The aim is to find the biaxial strain in the (0001) plane that brings the volume per atom of ZrHfSe4 (R-3m) to 20.803 Å³, within 0.030 Å³. We answer this with PBEsol in the unnamed code. The available settings are limited to -1, -0.5, 0, +0.5 and +1 %.

A first run at 0 % gives a value of 21.075 Å³.

The current value is too high. Since stretching a crystal usually gives it more volume, the next run uses -1 % and gives 20.824 Å³. This satisfies the tolerance, and the search concludes.